### Finding the biaxial strain in the (001) plane that gives Ba2SrPbO (P4/mmm) a chosen volume per atom

The question here is at which biaxial strain in the (001) plane the volume per atom of Ba2SrPbO (P4/mmm) reaches 31.386 Å³, to within 0.100 Å³. We answer it with PBEsol calculations in VASP. Any answer must be taken from the settings that can actually be run, which are 0, +1.2, +2.4 and +3.6 %.

Starting at 0 %, the result is 30.725 Å³. The current value is too low. It is known that stretching a crystal usually gives it more volume, so +2.4 % is the sensible next step. The run at +2.4 % gives 31.670 Å³. On a straight line through the two most recent points, the target would be met at about +1.7 %. The closest available setting, +1.2 %, gives 31.165 Å³. Since +1.2 % and +2.4 % are next to each other among the settings and the target of 31.386 Å³ lies between their results, there is nothing further to try. Neither is within the tolerance. The nearer result is 31.165 Å³, for +1.2 %, and a straight line between the two reaches the target at about +1.7 %.

Summary of runs, earliest first:

```
strain (%)  volume per atom (Å³)
0                         30.725
2.4                       31.670
1.2                       31.165
```